In this section, the pressure was sought at which the change in volume per atom of TaAl2Ni (I4/mmm) reached -2.671 % to within 0.100 %. The runs were made with PBEsol in GPAW. Calculations could be performed at 1.5, 3, 4.5 and 6 GPa, and at these settings alone.

The first run, at 6 GPa, gave -3.506 %. A value that was too low came from the first run, which had used the outermost setting. This left settings on a single side, and the run with 4.5 GPa that came next gave -2.687 %. Since the value was within the tolerance, the search concluded, having required two runs in all.